Tuning WMoS4 (single layer) to a chosen electron affinity by varying the biaxial strain in its plane

We want to find the biaxial strain in its plane that brings the electron affinity of WMoS4 (single layer) to 3.97 eV, give or take 0.02 eV, using PBE in SIESTA 5.4.2. Runs can be done at -1.5, -0.75, 0, +0.75 and +1.5 %, but not at any setting in between or beyond.

At -1.5 %, the first result is 3.92 eV. The value from the first run, taken at one end of the settings, is too low. Settings on one side are all that is left to try. Next comes 0 %, giving 4.08 eV. Drawing a straight line through the last two points puts the target near -1.03 %, so we run at -0.75 %, the closest setting available, and get 3.98 eV. This run at -0.75 %, with 3.98 eV, is close enough to 3.97 eV, and the search ends here after three runs.